We search for the pressure at which the density of LaS (rock salt) reaches 5.90 g/cm³ within 0.01 g/cm³, computing each run with PET-OMAD-S in UPET 0.3.1. Runs are possible only at 0, 0.5, 1, 1.5 and 2 GPa, and the search therefore stays within this set.

Starting at 0 GPa, we find 5.75 g/cm³.

So far the value is too low. We know that pressure raises the density. The next run therefore uses 0.5 GPa and returns 5.77 g/cm³.

Since the last step helps but does not reach the target, we move on to 1 GPa and find 5.81 g/cm³.

A linear estimate from the last two runs places the target near 2.13 GPa. We run at 2 GPa, the closest setting available, and obtain 5.90 g/cm³.

This is close enough to the target of 5.90 g/cm³, and the protocol ends after four runs.